## Selecting one of the crystals that contain tellurium by its bulk modulus

Which of the 13 crystals that contain tellurium has a bulk modulus within 1 GPa of 42 GPa? I calculated the candidates in turn with PET-OMat-S+D3(BJ), using UPET 0.3.1. For each candidate, the mean nearest-neighbour distance from earlier calculations is as follows.

```
candidate,mean nearest-neighbour distance (Å)
Sb4Te5Se (C2/m),3.0062
Cd4Te2SeS (P-42m),2.6468
Mo4TeSe7 (Cm),2.5412
MnCdTe2 (Cm),2.7271
Zn4TeSe2S (P-42m),2.4220
Zn2TeSe (I-42d),2.5057
Mg4Te3Se (P-43m),2.6613
InSbTeSe2 (R3m),2.8560
Sb2Te2S (R3m),2.8966
BiSb7Te12 (R3m),3.0249
Hg5TeSe4 (I-4m2),2.6977
Mg4Te3Se (P3m1),2.6914
Cd2TeS (I-42d),2.6204
```

The choice of the next candidate is guided by earlier results for crystals that contain tellurium, in which a larger mean nearest-neighbour distance mostly coincided with a lower bulk modulus. Starting with Cd4Te2SeS, the result is 47 GPa. That is too high, so the next candidate should have a larger mean nearest-neighbour distance: MnCdTe2, at 2.7271 Å. It gave 42 GPa. This is the crystal in question, and the search ends after two runs.